Which of 10 crystals of space group P4/mmm has a Young's modulus of 311.75 GPa, within 10.00 GPa? The Young's modulus is calculated for one candidate at a time with PET-OMAD-S in UPET 0.3.1.

The volume per atom of each candidate is known from earlier calculations and is listed in the table below.

\begin{tabular}{lr}
\hline
candidate & volume per atom (Å³) \\
\hline
Sc6CdB2Sb & 19.557 \\
HfTaMo2 & 17.008 \\
HfTiC2 & 11.178 \\
AgIr3 & 14.695 \\
CaPbTe2 & 32.496 \\
CaPbF4 & 15.149 \\
WMoSe6 & 29.094 \\
TiAl6W & 15.117 \\
ZnNi & 11.483 \\
NbAl2Ru3 & 13.975 \\
\hline
\end{tabular}

The choice of candidates is guided by a trend seen in earlier results for crystals of space group P4/mmm: where the volume per atom is larger, the Young's modulus is mostly lower. Candidate 1 is HfTiC2, giving 394.49 GPa. Since the value is too high, the next crystal should have a larger volume per atom. The choice is CaPbF4, at 15.149 Å³, and it yields 78.00 GPa. A straight line through the last two results puts the target at a volume per atom of about 12.216 Å³. Of the remaining candidates, ZnNi comes nearest (11.483 Å³), and it gives 193.76 GPa. The search ends here without a match. From the results so far and the rule that guided the search, the wanted crystal should have a volume per atom between 11.178 Å³ and 11.483 Å³, but none of the untried candidates falls in that range. The closest result was that of HfTiC2, with 394.49 GPa.